At what biaxial strain in its plane does the mean nearest-neighbour distance of BiSbTe3 (single layer) reach 3.0899 Å, within 0.0010 Å? Calculations with PBE+D3 in CP2K are used to answer this. Results can be obtained at -0.75, 0, +0.75 and +1.5 % and at no other setting.

A first run at +0.75 % gives 3.0828 Å. It is known that stretching a crystal usually moves its atoms apart. With the current value too low, the appropriate next setting is therefore +1.5 %, giving 3.0902 Å. The target of 3.0899 Å is met at +1.5 %, with 3.0902 Å, after two runs.